Among 11 crystals of space group P4/mmm, we seek one with a formation energy of −3.240 eV/atom within 0.100 eV/atom. The formation energy is calculated for one candidate at a time with PBEsol in the unnamed plane-wave code. Previously calculated values of the mean nearest-neighbour distance are available for all candidates and are reported in the table that follows.

| candidate | mean nearest-neighbour distance (Å) |
|---|---|
| AlGaIr2 | 2.598 |
| MnAl2Ir | 2.557 |
| TiAl5Rh | 2.571 |
| ZrNbN2 | 2.232 |
| ZrHf3N4 | 2.247 |
| Ba2TaAlO6 | 2.125 |
| CuIr | 2.626 |
| VRuSi4 | 2.477 |
| Ba2SnPbO6 | 2.247 |
| Ba2MnCrO6 | 2.095 |
| Sr2CaTi3O9 | 2.091 |

The choice of the next candidate is informed by earlier results for crystals of space group P4/mmm, in which the formation energy tends to be higher where the mean nearest-neighbour distance is larger.

The initial candidate, ZrHf3N4, returns a formation energy of −1.891 eV/atom.

The value lies above the target. The next candidate, Sr2CaTi3O9, has a smaller mean nearest-neighbour distance of 2.091 Å and gives −3.233 eV/atom.

This identifies the crystal sought, and no further candidates need to be examined.